Calculations with PBE in VASP are used to find the biaxial strain in the (001) plane that brings the volume per atom of AlFe2B2 (Cmmm) to 8.98 Å³ within 0.02 Å³. Calculations are available only at the following settings: -1.6, -0.8, 0, +0.8 and +1.6 %.

The starting point is +0.8 %. The result there is 9.25 Å³. The value so far is too high. Since stretching a crystal usually gives it more volume, the next run uses 0 %, which gives 9.16 Å³. Using a linear estimate from the last two runs, the target lies at about −1.60 %. The nearest available setting, −1.6 %, gives 8.99 Å³. The result is close enough to the target, and the search stops after three runs.